Worked exercise: finding the strain along [100] under uniaxial stress that gives Fe3Ni4Pt (Pmmm) a chosen transverse strain

The transverse strain of Fe3Ni4Pt (Pmmm) depends on the strain along [100] under uniaxial stress. We look for the strain along [100] under uniaxial stress at which it equals 0.189 %, within 0.030 %. All runs use PET-OMat-S in UPET 0.3.1. The calculations are limited to the settings -1, -0.5, +0.5 and +1 %.

Step 1: run at +0.5 %. The value is -0.132 %. Physics helps here: a crystal that is stretched in one direction usually shrinks across it. The current value is too low. So we move to -1 %. Its result is 0.269 %. The linear estimate is -0.70 %. Of the available settings, -0.5 % is nearest. It yields 0.138 %. No available setting meets the tolerance. The target 0.189 % falls between the results for -1 % and -0.5 %, which are neighbours. We report -0.5 % as the closest, giving 0.138 %. Linear interpolation puts the target near -0.69 %.